**A target mean nearest-neighbour distance for Ba2ZrSnO6 (P4/mmm) and the biaxial strain in the (001) plane that yields it**

At which biaxial strain in the (001) plane does the mean nearest-neighbour distance of Ba2ZrSnO6 (P4/mmm) reach 2.263 Å, within 0.002 Å? We answer this with calculations using MACE-MPA-0 in MACE 0.3.16. Only a fixed set of settings is available. These are -2.4, -1.2, 0, +1.2 and +2.4 %.

We start at 0 %. The result is 2.272 Å. So far the result is too high. Since stretching a crystal usually moves its atoms apart, we move to -2.4 %. The result is 2.245 Å. A straight line through the last two runs reaches the target at about -0.8 %. The nearest available setting is -1.2 %. It gives 2.263 Å. The tolerance is met. The search took three runs in total.